### Searching crystals of space group P3_121 for a chosen band gap

Among 11 crystals of space group P3_121, we search for one whose band gap equals 9.46 eV to within 0.30 eV. Each candidate is calculated in turn with G0W0@PBE in VASP. Before these calculations, the crystal structures had been relaxed with PBEsol. Each candidate's mean atomic mass, known beforehand, appears in the table below.

| candidate | mean atomic mass (u) |
|---|---|
| GeO2 | 34.9 |
| CO2 | 14.7 |
| HfO2 | 70.2 |
| HgTe | 164.1 |
| BeF2 | 15.7 |
| ZnF2 | 34.5 |
| TiO2 | 26.6 |
| SiO2 | 20.0 |
| SiSe2 | 62.0 |
| GeSe2 | 76.9 |
| CdF2 | 50.1 |

Earlier results give a useful pointer here: among crystals of space group P3_121, those with a higher mean atomic mass tend, in most cases, to have a smaller band gap.

A first calculation on BeF2 yields 12.93 eV.

As the value is too high, the next candidate should have a higher mean atomic mass. For CdF2, with 50.1 u, the calculation gives 4.34 eV.

From a linear estimate based on the last two results, the target should lie at a mean atomic mass near 29.6 u. The nearest remaining candidate, TiO2 at 26.6 u, gives 5.65 eV.

That falls short of the target, which points to a lower mean atomic mass. The next candidate is SiO2 (20.0 u), and it yields 8.83 eV.

Taken together, the results so far and the rule that guided the search place the wanted crystal at a mean atomic mass between 15.7 u and 20.0 u. None of the untried candidates falls in that range, so the search ends here without a match. The closest result came from SiO2, with 8.83 eV.